### Identifying a crystal with a specified band gap among crystals that contain gallium

The question is which of 8 crystals that contain gallium has a band gap within 0.07 eV of 1.72 eV. LDA calculations in SIESTA are done for one candidate at a time. The crystal structures had been relaxed with PBEsol before these calculations.

The following table gives the known mean atomic mass of every candidate.

| candidate | structure | mean atomic mass (u) |
|---|---|---|
| GaIn3N4 | Pm | 59 |
| Y3ScGa2N6 | Cm | 45 |
| NbGaNi2 | Heusler | 70 |
| CaGa2Si2 | P4mm | 47 |
| AlGaO3 | R3c | 29 |
| NbGaCu4O8 | I-4m2 | 39 |
| ScGaCu2O4 | P-31m | 38 |
| AlGa2BP4 | Cm | 38 |

Earlier results for crystals that contain gallium show that those with a higher mean atomic mass mostly have a smaller band gap. This was used to guide the choice.

For the first candidate, NbGaNi2, the result is 0.00 eV.

Since the value is too low, the next candidate should have a lower mean atomic mass. GaIn3N4 (59 u) is chosen and gives 0.15 eV.

Because the result is too low, Y3ScGa2N6 is calculated next, as its mean atomic mass of 45 u is lower. It gives 1.78 eV.

The result matches the target of 1.72 eV, so this is the crystal sought. The search took three runs.